We looked for the thickness of a film with (110) faces that brings the mean nearest-neighbour distance of Al3Rh (P4/mmm) to 2.614 Å, with a tolerance of 0.001 Å, using WC in SIESTA. Our choice was restricted to the settings we could actually run, which were 4, 6, 8 and 10.1 Å.

The run at 8 Å comes out at 2.621 Å.

The value is above the target, but from a single run we do not know in which direction to move. A second run at 10.1 Å gives 2.625 Å.

This moved away from the target, so the next run is on the other side, at 6 Å: 2.614 Å.

We stopped here, since this result is within the tolerance. In total the search took three runs.